To identify which of 13 crystals of four elements has a minimum direct gap of 0.72 eV within 0.10 eV, we compute the minimum direct gap of individual candidates sequentially with PBEsol in GPAW 26.7.0. Structural relaxation preceded the present calculations and was carried out with PBE. The mean atomic mass of each candidate, already known, is listed below.

| candidate | mean atomic mass (u) |
|---|---|
| TaAlSn2O6 (P4/mmm) | 54.1 |
| LaNbPb2O6 (Amm2) | 74.2 |
| KLaZr2O6 (Pmm2) | 45.6 |
| TaBi2PO8 (Cm) | 63.2 |
| KScTi2O6 (Amm2) | 27.6 |
| Ge6SnTe6Se (Cm) | 99.9 |
| Mg2SiSnO6 (R3) | 29.1 |
| Ag6MoSiO8 (R3) | 56.2 |
| AlGaSbP (Pmm2) | 62.4 |
| LaYSc2O6 (R32) | 41.4 |
| La2LuScO6 (Pm) | 59.4 |
| Ba6SiTeN2 (P-6m2) | 100.8 |
| Zr3Sn2Pb5O15 (R3m) | 71.5 |

Within crystals of four elements, a higher mean atomic mass has mostly been found together with a smaller minimum direct gap in previous results, and this observation informs which candidate is examined next.

The initial candidate, La2LuScO6, returns a minimum direct gap of 3.65 eV. This result is too high, so a crystal with a higher mean atomic mass is chosen next: Ba6SiTeN2, with a mean atomic mass of 100.8 u. It gives 0.40 eV. From a straight line through the last two results, a mean atomic mass of about 96.7 u is expected to meet the target. The remaining candidate nearest to this is Ge6SnTe6Se, at 99.9 u, giving 0.43 eV. With the result too low, LaNbPb2O6 is selected for its lower mean atomic mass (74.2 u). Its calculated value is 2.85 eV. After four runs, no crystal satisfying the criterion was identified. The closest result is 0.43 eV for Ge6SnTe6Se. According to the guiding rule and the data collected, the sought crystal should exhibit a mean atomic mass between 74.2 u and 99.9 u, and none of the candidates not yet examined lies there.